**Screening crystals of space group I-4m2 for a target formation energy**

Using the unnamed code with r2SCAN+D4, we calculate the formation energy of 8 crystals of space group I-4m2, one at a time, until one reaches -0.216 eV/atom within 0.020 eV/atom.

Earlier calculations give the mean nearest-neighbour distance of each candidate, listed below.

```
candidate   mean nearest-neighbour distance (Å)
Ga2AgAsSe2                               2.4679
In3AsP2                                  2.5687
Al2In3Sb5                                2.7485
Al2In3P5                                 2.4588
Zn3Cd2SeS4                               2.4078
In3Sb2As                                 2.7462
Al2In3N5                                 2.0295
Al2In3As5                                2.5451
```

In earlier results for crystals of space group I-4m2, candidates with a larger mean nearest-neighbour distance were mostly those with a higher formation energy. This informs which one we try next. We start with Al2In3P5, which gives -0.496 eV/atom. The result is below the target. Next is In3Sb2As, with a larger mean nearest-neighbour distance of 2.7462 Å, giving -0.254 eV/atom. Since the value falls short, we try Al2In3Sb5, whose mean nearest-neighbour distance is larger at 2.7485 Å. It gives -0.215 eV/atom. This is the crystal we were after, which completes the search.